The strain along [0001] under uniaxial stress is to be found at which SiGe3 (P-6m2) has a volume per atom of 21.784 Å³, within 0.030 Å³. Calculations are done with Tersoff in LAMMPS 22 Jul 2025. Calculations are possible at -2, -1, 0, +1 and +2 % and at no other setting.

A first run at -2 % gives 21.656 Å³. So far the result is too low. It is known that stretching a crystal usually gives it more volume. The next setting was therefore -1 %, which gave 21.797 Å³. This is close enough to the target. The search was completed in two runs. By interpolation, the exact target of 21.784 Å³ corresponds to about -1.09 %.